This section searches 10 crystals that contain nitrogen for a formation energy of 0.33 eV/atom, with a tolerance of 0.05 eV/atom. The calculations use N12 in VASP and proceed candidate by candidate.

The table below lists the mean atomic masses of the candidates, which are already known.

```
candidate	mean atomic mass (u)
ZrCrMoN3 (Imm2)	47
Ga6AsN5 (P31m)	47
In6AsN5 (P31m)	69
AlGaInN3 (P3m1)	42
AlN (NiAs type)	20
WMo3N4 (P-3m1)	66
AlN (R3m)	20
In6Sb3PN2 (Cm)	93
TaMo3N4 (P-3m1)	66
TiMo3N4 (P-3m1)	49
```

In earlier results for crystals that contain nitrogen, the mean atomic mass and the formation energy mostly rise together, so a higher mean atomic mass points to a higher formation energy. This rule informs the choice.

We begin with AlGaInN3, which gives -0.40 eV/atom. The next candidate, WMo3N4, has a higher mean atomic mass of 66 u, since the last result was too low. It gives -0.30 eV/atom. The result falls short of the target. We therefore turn to In6Sb3PN2, whose mean atomic mass of 93 u is higher. Its value is 0.31 eV/atom. The target is reached with In6Sb3PN2, which gives 0.31 eV/atom.